Among 15 crystals of three elements, we look for a minimum direct gap of 1.2 eV, to within 0.1 eV, running r2SCAN in GPAW 26.7.0 for one candidate after another. Each candidate's formation energy, known from earlier calculations, is shown in the table.

```json
[
  {"candidate": "Sr2SO5 (C2/m)", "formation energy (eV/atom)": -2.4591},
  {"candidate": "Zn2TeSe (P-4m2)", "formation energy (eV/atom)": -0.6892},
  {"candidate": "NaSbO2 (C2/c)", "formation energy (eV/atom)": -1.6254},
  {"candidate": "CsAgCl2 (P-3m1)", "formation energy (eV/atom)": -1.3501},
  {"candidate": "ScTaO4 (I4_1md)", "formation energy (eV/atom)": -3.4540},
  {"candidate": "AlBiO3 (R3m)", "formation energy (eV/atom)": -2.2337},
  {"candidate": "Ca4Te3Se (P-4m2)", "formation energy (eV/atom)": -1.7393},
  {"candidate": "AlAgTe2 (I-42d)", "formation energy (eV/atom)": -0.4424},
  {"candidate": "Cs2SiF6 (Fm-3m)", "formation energy (eV/atom)": -3.3900},
  {"candidate": "Ga4SbAs3 (Pmm2)", "formation energy (eV/atom)": -0.3823},
  {"candidate": "Ga2SnTe (I-42d)", "formation energy (eV/atom)": -0.1996},
  {"candidate": "Ru4SiGe3 (R3)", "formation energy (eV/atom)": -0.3646},
  {"candidate": "CsK2Bi (Heusler)", "formation energy (eV/atom)": -0.5330},
  {"candidate": "CaPbO3 (I4/mcm)", "formation energy (eV/atom)": -1.8392},
  {"candidate": "In2B3N5 (Imm2)", "formation energy (eV/atom)": -0.3103}
]
```

The choice is guided by earlier results for crystals of three elements: where the formation energy is higher, the minimum direct gap is mostly smaller.

For Ru4SiGe3, the first candidate, the minimum direct gap is 0.3 eV.

With the value too low, Zn2TeSe is tried next for its lower formation energy of −0.6892 eV/atom. Result: 1.5 eV.

From the last two results, a straight line points to a formation energy near −0.6080 eV/atom. Running CsK2Bi, at −0.5330 eV/atom, gives 1.0 eV.

No untried candidate has a formation energy between −0.6892 eV/atom and −0.5330 eV/atom, which is where the results so far and the search rule place the wanted crystal. The search therefore stops here. Of all results, the one for CsK2Bi came closest, with 1.0 eV.